The biaxial strain in the (110) plane is adjusted until the volume per atom of WO3 (ReO3 type) lies within 0.030 Å³ of 13.844 Å³. Each run uses PBE as implemented in GPAW. The calculations are available only at the following settings: -3, -2, -1 and 0 %.

Starting at 0 %, the calculation returns 14.017 Å³.

It is known that stretching a crystal usually gives it more volume. With the current value too high, this fixes the side on which the next setting lies. The run at −2 % gave 13.669 Å³.

Drawing a straight line through the last two points places the target near −1.0 %. At −1 %, the nearest setting, the result is 13.843 Å³.

This value is within the tolerance. The search ends after three runs.

The complete set of runs is given below in the order of execution.

| strain (%) | volume per atom (Å³) |
|---|---|
| 0 | 14.017 |
| −2 | 13.669 |
| −1 | 13.843 |